**Searching films that contain gallium for one with the wanted surface energy**

To find which of 12 films that contain gallium has a surface energy within 0.06 J/m² of 1.90 J/m², I calculated the candidates in turn with SevenNet-l3i5, using SevenNet 0.13.0. The table below lists the mean nearest-neighbour distance of each candidate, which I took from earlier calculations.

| candidate | crystal structure | film | mean nearest-neighbour distance (Å) |
|---|---|---|---|
| Li2AlGa2As(11-20) | P3m1 | 4.3 Å | 2.571 |
| Sc3GaIn2N6(100) | C2/m | 14.5 Å | 2.148 |
| GaAlN2(010) | Cm | 7.9 Å | 1.874 |
| GaIn2As2N(100) | I-4m2 | 4.0 Å | 2.263 |
| NaLiGa2Te4(100) | I-4 | 10.1 Å | 2.674 |
| AlGaSbP(11-20) | R3m | 4.1 Å | 2.400 |
| GaIn4As4P(11-20) | R3m | 8.4 Å | 2.574 |
| AlGa2In2P5(11-20) | R3m | 6.0 Å | 2.394 |
| GaIn2SbAs2(11-20) | P3m1 | 4.4 Å | 2.597 |
| GaCo3(0001) | P6_3/mmc | 8.1 Å | 2.498 |
| GaIn4As5(11-20) | R3m | 6.4 Å | 2.612 |
| GaInO3(10-10) | P6_3/mmc | 11.5 Å | 1.992 |

Earlier results for films that contain gallium show that those with a larger mean nearest-neighbour distance mostly have a lower surface energy, so I used that to guide my choice.

1. I started with AlGa2In2P5(11-20), whose surface energy came out at 0.67 J/m².
2. That was too low. I tried GaAlN2(010) next, with a mean nearest-neighbour distance of 1.874 Å, which is smaller, and found 1.91 J/m².

That makes this the crystal I was after, matching 1.90 J/m² closely enough.